## Finding the strain along [0001] under uniaxial stress that gives NbSiC2 (P3m1) a target transverse strain

For NbSiC2 (P3m1), I searched for the strain along [0001] under uniaxial stress that brings the transverse strain to -0.290 % ± 0.060 %. All runs used PBEsol in VASP 6.6.1. My runs are restricted to a fixed set of settings, namely -2.4, -1.2, +1.2 and +2.4 %.

At -1.2 %, the first result was 0.317 %.

At this point the result is too high. I know that a crystal that is stretched in one direction usually shrinks across it, so the next setting to try is +1.2 %. It gave -0.285 %.

The result lies within the tolerance of the target, so no further runs are needed.